## Searching crystals of space group P6_3/mmc for a target maximum zone-centre phonon frequency without LO shift

Target: a maximum zone-centre phonon frequency without LO shift of 582.4 cm⁻¹, within 20.0 cm⁻¹, among 13 crystals of space group P6_3/mmc. Candidates were calculated one by one with PBEsol in GPAW. The mean atomic mass is already known for each candidate:

| candidate | mean atomic mass (u) |
|---|---|
| KZnAs | 59.8 |
| PbTe | 167.4 |
| Li3As | 23.9 |
| NbC | 52.5 |
| NaAuS | 84.0 |
| HfNbN2 | 74.9 |
| NaLiS2 | 23.5 |
| Mg | 24.3 |
| Al | 27.0 |
| LiH | 4.0 |
| Na3Bi | 69.5 |
| TaBeSi | 72.7 |
| Ba | 137.3 |

For crystals of space group P6_3/mmc, earlier results show that a higher mean atomic mass mostly goes with a lower maximum zone-centre phonon frequency without LO shift. The choice of candidate follows this.

We began with LiH, which gives 1000.1 cm⁻¹. Too high. A higher mean atomic mass should help, so TaBeSi (72.7 u) comes next, giving 723.2 cm⁻¹. The value is too high, so the next candidate, NaAuS, has a higher mean atomic mass (84.0 u). It yields 175.4 cm⁻¹. From the last two runs, a linear estimate points to a mean atomic mass of about 75.6 u. HfNbN2, with 74.9 u, is closest among the rest and yields 591.5 cm⁻¹. This is the crystal sought, so the search ends here.